The aim is to locate the biaxial strain in the (110) plane for which AlSb (zinc blende) has a mean nearest-neighbour distance of 2.6766 Å, accurate to 0.0020 Å, and unnamed-code calculations at the PBEsol level serve this purpose. It should be kept in mind that the available settings are limited to -1.5, -0.75, 0, +0.75 and +1.5 %.

The opening run is made at 0 % and returns 2.6661 Å. The result so far was too low, and since stretching a crystal usually moves its atoms apart, the next run used +0.75 %, which gave 2.6710 Å. The last two results, joined by a straight line, point to a setting of about +1.61 %. The nearest one, +1.5 %, gives 2.6761 Å. This lies within the tolerance, and the search ended there.